Searching crystals that contain hydrogen for a target product of resistivity and mean free path

Search among 14 crystals that contain hydrogen for one with a product of resistivity and mean free path of 12.4 ×10⁻¹⁶ Ω m², with a tolerance of 1.0 ×10⁻¹⁶ Ω m². The product of resistivity and mean free path of each candidate is calculated in turn, with PBEsol in the unnamed plane-wave code. Volumes per atom for each candidate, from earlier calculations:

| candidate | structure | volume per atom (Å³) |
|---|---|---|
| NiH | rock salt | 6.181 |
| Li2PdH2 | I4/mmm | 9.569 |
| LaH | NiAs type | 17.214 |
| TiH2 | fluorite | 6.983 |
| Na2PdH2 | I4/mmm | 13.958 |
| Cu2PdH2 | I4/mmm | 8.612 |
| LaH2 | fluorite | 14.596 |
| ZrH2 | I4/mmm | 8.927 |
| TiH2 | I4/mmm | 6.959 |
| MoH2 | fluorite | 6.948 |
| NbH2 | fluorite | 7.686 |
| LuH2 | fluorite | 10.156 |
| Ag2H | CdI2 type | 12.064 |
| HfH2 | I4/mmm | 8.473 |

For crystals that contain hydrogen, past results show a larger volume per atom usually together with a larger product of resistivity and mean free path. Candidates are picked accordingly.

The search starts with NbH2, whose product of resistivity and mean free path comes out at 8.1 ×10⁻¹⁶ Ω m². Since this falls short, a candidate with a larger volume per atom is chosen: ZrH2 (8.927 Å³), which returns 19.4 ×10⁻¹⁶ Ω m². The two most recent results, joined by a straight line, point to a volume per atom of roughly 8.158 Å³. HfH2, with 8.473 Å³, is the nearest remaining candidate, and its calculation gave 18.7 ×10⁻¹⁶ Ω m². Result of this search: none. From the three runs and the rule that steered them, the wanted crystal should have a volume per atom of at least 7.686 Å³ and at most 8.473 Å³. Checking the untried candidates turned up none in that range. Of the results obtained, the closest was NbH2's, 8.1 ×10⁻¹⁶ Ω m².